We search 12 crystals that contain nitrogen for a density of 12.5 g/cm³, within 0.4 g/cm³, calculating one candidate at a time with PBE in Quantum ESPRESSO. The table gives the mean atomic mass of each candidate, which we know from the start:

| candidate | mean atomic mass (u) |
|---|---|
| Ta2Cr3CN4 (P3m1) | 58.59 |
| Sc2AlIn3N6 (Pmmm) | 45.45 |
| Hf2CN (C2/m) | 95.75 |
| YN (NiAs type) | 51.46 |
| LiPN2 (I-42d) | 16.48 |
| WN2 (Fd-3m) | 70.62 |
| Ga2InN3 (Cm) | 49.38 |
| WMoN2 (Cm) | 76.95 |
| Ta2V2CN3 (P3m1) | 64.73 |
| YGa3N4 (Cmmm) | 44.26 |
| NaCNO (R3m) | 16.25 |
| Al2GaN3 (P3m1) | 27.62 |

For crystals that contain nitrogen, earlier results tell us something useful: when the mean atomic mass is higher, the density is mostly higher too. So we let the mean atomic mass steer the search. First up is Hf2CN. It comes out at 13.1 g/cm³. The result is above the target, so we go for a lower mean atomic mass. With WMoN2, at 76.95 u, we get 12.5 g/cm³. So this is the crystal we are looking for, and we stop after two runs.